## Finding the biaxial strain in the (0001) plane for a set maximum zone-centre phonon frequency without LO shift in BP (P-6m2)

The search varies the biaxial strain in the (0001) plane until the maximum zone-centre phonon frequency without LO shift of BP (P-6m2) matches 927.26 cm⁻¹ within 9.00 cm⁻¹, using GFN1-xTB in tblite 0.8.0. Only the settings -2, -1, 0, +1 and +2 % are available for this search.

Starting at +1 %, the calculation gives 876.04 cm⁻¹. The result lies below the target. A second run at 0 % shows the direction and gives 921.97 cm⁻¹. This lies within the tolerance, so the search stops here.